### Target lattice parameter c for C (P6_3/mmc): scan of pressure

The lattice parameter c of C (P6_3/mmc) is to reach 4.140 Å within 0.001 Å. The pressure needed is found by calculations with PET-MAD-S 1.6+D3(BJ) in UPET 0.3.1. Of all settings, only 0, 2, 4, 6 and 8 GPa can be used for runs.

Starting at 0 GPa, the result is 4.157 Å. 4 GPa comes next, because the value is too high and pressure usually shortens the lattice parameters. It yields 4.144 Å.

A straight line through the last two results points to about 5.2 GPa. The nearest setting, 6 GPa, gives 4.138 Å. The available settings cannot reach 4.140 Å within tolerance. It falls between the results for the neighbours 4 GPa and 6 GPa, of which 6 GPa is nearer at 4.138 Å. Linear interpolation suggests a setting of about 5.3 GPa.